Finding the share of Pb replaced by Cd that gives PbSe (rock salt) the wanted mean nearest-neighbour distance

Question for this entry: at which share of Pb replaced by Cd does the mean nearest-neighbour distance of PbSe (rock salt) come to 2.99 Å (within 0.01 Å)? I answer it with PBE runs in GPAW. My runs have to be done at one of 0, 25, 50, 75 and 100 %.

I started at 0 % and got 3.10 Å. My starting point was already at the end of the range, and the result there was too high. That leaves only one direction to go, so the next run was 25 %, which gave 3.05 Å. The linear estimate from the last two runs is about 55 %. I used 50 %, the closest setting, and got 2.99 Å. 50 % gives 2.99 Å and meets the target of 2.99 Å. Total: three runs.